Which of 10 crystals that contain nickel has a maximum zone-centre phonon frequency without LO shift of 246.38 cm⁻¹, within 20.00 cm⁻¹? The maximum zone-centre phonon frequency without LO shift is calculated with r2SCAN+rVV10 in the unnamed plane-wave code, one candidate at a time.

The mean atomic mass of each candidate is already known:

<table>
<tr><th>candidate</th><th>mean atomic mass (u)</th></tr>
<tr><td>NiCu2Bi (Heusler)</td><td>98.69</td></tr>
<tr><td>Rb2NiTe2 (Immm)</td><td>96.97</td></tr>
<tr><td>AlNiCu2 (Heusler)</td><td>53.19</td></tr>
<tr><td>NiCu2Pb (Heusler)</td><td>98.25</td></tr>
<tr><td>NiB (Cmcm)</td><td>34.75</td></tr>
<tr><td>YNiBi (half-Heusler)</td><td>118.86</td></tr>
<tr><td>Fe2Ni (antifluorite)</td><td>56.79</td></tr>
<tr><td>Al3NiPt (P3m1)</td><td>66.94</td></tr>
<tr><td>NiO2 (P-3m1)</td><td>30.23</td></tr>
<tr><td>Ni2SeS (P-6m2)</td><td>57.10</td></tr>
</table>

The choice rests on earlier results for crystals that contain nickel, in which a higher mean atomic mass mostly comes with a lower maximum zone-centre phonon frequency without LO shift.

1. AlNiCu2 comes first. Its maximum zone-centre phonon frequency without LO shift is 321.05 cm⁻¹.
2. Too high, so the search moves to a higher mean atomic mass. Ni2SeS, at 57.10 u, gives 248.33 cm⁻¹.

It is therefore the crystal that was sought, and no further candidates need checking.